**A wanted density within a set of crystals of space group P2_1/c that contain oxygen**

We have 10 crystals of space group P2_1/c that contain oxygen and want one with a density of 2.350 g/cm³, give or take 0.100 g/cm³. The density is calculated with PBEsol, using Quantum ESPRESSO 7.5, for one crystal at a time. We do know one thing in advance: the mean atomic mass of each candidate, listed below.

\begin{tabular}{lr}
\hline
candidate & mean atomic mass (u) \\
\hline
NaCO2 & 16.75 \\
ZrHfO4 & 55.62 \\
NbAlO4 & 30.65 \\
TiWO4 & 49.28 \\
BaZrAl2O6 & 37.85 \\
AgBO2 & 37.67 \\
HfO2 & 70.16 \\
TiO2 & 26.62 \\
ZrO2 & 41.07 \\
Ca2TaBiO6 & 56.61 \\
\hline
\end{tabular}

Earlier results for crystals of space group P2_1/c that contain oxygen show that those with a higher mean atomic mass mostly have a higher density. We use this to guide the choice.

For BaZrAl2O6, our first candidate, the calculation gives 4.614 g/cm³. Too high. We therefore choose NaCO2, with a lower mean atomic mass of 16.75 u, and obtain 2.333 g/cm³. So this crystal fits the target within the tolerance, and we stop here.